**Finding the pressure at which Al4NiRhMo2 (R-3m) reaches a target volume per atom**

Here the pressure is varied until the calculated volume per atom of Al4NiRhMo2 (R-3m) lies within 0.04 Å³ of 13.06 Å³. All runs use MACE-MPA-0 in MACE. No runs can be made between the listed settings, which are 0, 4, 8 and 12 GPa.

A first calculation at 0 GPa yields 13.83 Å³. The value obtained so far is too high. Because pressure lowers the volume per atom, the search moves to 8 GPa, which gives 13.28 Å³. From the last two points, a linear estimate places the target at roughly 11.2 GPa. The run at 12 GPa, the closest setting on offer, returns 13.04 Å³. The value is close enough to the target, and the workflow ends the search at this point.